This entry tracks the search for the biaxial strain in the (001) plane that brings the mean nearest-neighbour distance of Ga5In3N8 (Pm) to 1.9922 Å, within 0.0006 Å, using PBEsol calculations in VASP 6.6.1. Runs exist for 0, +0.5, +1 and +1.5 % and for no other settings.

At 0 %, the first result is 1.9803 Å. So far the result is too low. We know that stretching a crystal usually moves its atoms apart, so the search moves to +1 %. That run gives 1.9882 Å. The last two points, joined by a straight line, hit the target at about +1.51 %. At +1.5 %, the nearest setting on offer, the result is 1.9922 Å. This is close enough to the target of 1.9922 Å, and the search ends after three runs.